The aim was to find the biaxial strain in the (001) plane that brings the volume per atom of SiO2 (Ima2) to 17.779 Å³, within a tolerance of 0.060 Å³, on the basis of PBEsol calculations carried out in VASP. Runs can be carried out only at -1, 0, +1 and +2 %, with no intermediate settings.

Starting at +2 %, we obtain 19.072 Å³. With the current value too high, the choice of the next setting follows from the fact that stretching a crystal usually gives it more volume. Accordingly, 0 % is calculated next and yields 18.199 Å³.

A straight line through the last two runs reaches the target at about -1.0 %. The nearest available setting is -1 %, which gives 17.818 Å³. The result lies close enough to 17.779 Å³ to fall within the tolerance, and no further runs are needed.